The task here is to find, among 10 crystals that contain copper, a crystal whose transverse speed of sound is 1.6 km/s within 0.1 km/s. Each candidate is calculated in turn with SevenNet-l3i5 in SevenNet 0.13.0.

The table below lists the volume per atom of each candidate, as known from earlier calculations.

```
candidate,structure,volume per atom (Å³)
In2Cu2SeS3,C2,22.596
Cu2S,Cmcm,16.605
Al2CoCu2,R3m,12.872
CuIr,NiAs type,13.642
Cu2Ir2W3Mo,Pm,14.692
MnCoCu3Pd3,Pmm2,13.652
Cu5AuSn6,C2/m,20.052
CoCuAu2Sn4,P2/m,20.675
LaTa2CuO7,I-4m2,13.640
CuBiO3,R-3c,13.935
```

Among crystals that contain copper, a larger volume per atom mostly goes with a lower transverse speed of sound, as earlier results show. This tells us which candidates to try first. For MnCoCu3Pd3, the first candidate, the calculation yields 2.2 km/s. To bring the value down, the next candidate is Cu2S, with a larger volume per atom, namely 16.605 Å³. Its result is 1.6 km/s. Since the result falls within the tolerance, the search ends with this crystal.